## Pressure as a control on the band gap of BaGeO3 (cubic perovskite)

We want the band gap of BaGeO3 (cubic perovskite) at 0.528 eV, within 0.030 eV. Calculations with HSE06 in PySCF tell us which pressure achieves this. All structures here are relaxed beforehand with r2SCAN. Runs are available at 0, 2, 4 and 8 GPa and at no other setting, so the answer must be one of these.

We begin at 0 GPa, which gives 0.364 eV.

Our first choice is the setting at one end of the range, and the result is too low. Only one side is left to search. We continue with 2 GPa, which gives 0.517 eV. That value lies close enough to the target, 0.528 eV, and we stop after two runs.